This memo describes a search among 12 crystals of space group Pmm2 that contain oxygen for one with a mean nearest-neighbour distance of 1.950 Å, within 0.010 Å. Candidates are calculated one by one with r2SCAN in VASP.

For all candidates, the mean atomic mass is available in advance, as given in the following table.

| candidate | mean atomic mass (u) |
|---|---|
| RbYTeO | 79 |
| K2NbBiO6 | 48 |
| ZnCdSnO3 | 57 |
| LiTi2AlO6 | 23 |
| ScCuTeO | 63 |
| HfTi2Pb3O9 | 69 |
| ZrHfGe2O6 | 51 |
| ScCuSeO | 51 |
| ScCuSO | 39 |
| KScTi2O6 | 28 |
| BaZr2PbO6 | 62 |
| Ba3ZrTi2O9 | 50 |

Among crystals of space group Pmm2 that contain oxygen, a higher mean atomic mass has in earlier results mostly gone with a larger mean nearest-neighbour distance. The choice of candidates is guided accordingly.

The first candidate is K2NbBiO6, whose mean nearest-neighbour distance comes out as 2.150 Å.

With the result too high, a candidate with a lower mean atomic mass is selected, namely LiTi2AlO6 at 23 u. It yields 1.795 Å.

A linear estimate from the last two results places the target near a mean atomic mass of 34 u. The closest remaining candidate is ScCuSO, at 39 u. Its result is 2.106 Å.

Using a linear estimate from the last two results, the target corresponds to a mean atomic mass of about 31 u. KScTi2O6 is closest with 28 u, and its calculation yields 1.953 Å.

This crystal meets the target of 1.950 Å within the tolerance and is the one sought.